### Search over share of Pd replaced by Zn for a chosen density of CaPd5 (P6/mmm)

Using PBE in VASP, I search for the share of Pd replaced by Zn that gives CaPd5 (P6/mmm) a density of 5.665 g/cm³, with a tolerance of 0.100 g/cm³. Runs are possible at 0, 40, 60, 80 and 100 %, and at no settings outside this list.

My first run is at 60 % and gives 6.955 g/cm³. The value is above the target. With a single run I cannot tell which direction lowers it, so I try 100 % next and get 5.689 g/cm³. This result is close enough to the target of 5.665 g/cm³, and I end the search after two runs.